Using r2SCAN+D3(BJ) in the unnamed plane-wave code, the mean nearest-neighbour distance of ZrS2 (P2_1/c) is calculated at several values of the share of S replaced by Se until it comes to 2.58 Å, within 0.01 Å. The calculations are limited to 0, 37.5, 62.5, 75 and 100 %, and no other settings are possible.

The first run, at 75 %, gives 2.66 Å. That is higher than wanted, but from one run the direction is unclear. A run at 100 % gives 2.67 Å. Since the last step went the wrong way, we try 62.5 % instead and obtain 2.63 Å.

The linear estimate from the last two runs is about 16 %. The nearest setting that can be used is 0 %. It gives 2.54 Å. A straight line through the last two runs reaches the target at about 28 %. The nearest available setting is 37.5 %, which gives 2.58 Å. That is close enough to the target 2.58 Å, and the search ends after five runs.